Here is how I searched the 11 crystals of space group Amm2 for one with a mean nearest-neighbour distance of 2.6798 Å, to within 0.0500 Å. Each mean nearest-neighbour distance was calculated separately with rev-vdW-DF2 in VASP 6.6.1. Below is a table of the candidates with their mean atomic mass, known in advance.

```
candidate  mean atomic mass (u)
MgFeSn2H6                    32
B2PN                         17
MgGeO2                       32
Ag2ICl                       95
ReMoO6                       47
GeSnTeS                      88
MoSiN2Cl4                    37
Al3B3AsN5                    22
CdPbS2                       96
CoNiO4                       30
Sn2AsBr                      98
```

Since earlier results for crystals of space group Amm2 show that a higher mean atomic mass mostly comes with a larger mean nearest-neighbour distance, I let this guide the choice.

To begin with I took Al3B3AsN5, which gave 1.6196 Å.

This was too low, which called for a higher mean atomic mass. I chose GeSnTeS at 88 u, and the result was 2.6780 Å.

That matches 2.6798 Å, so this crystal is the one the search was after.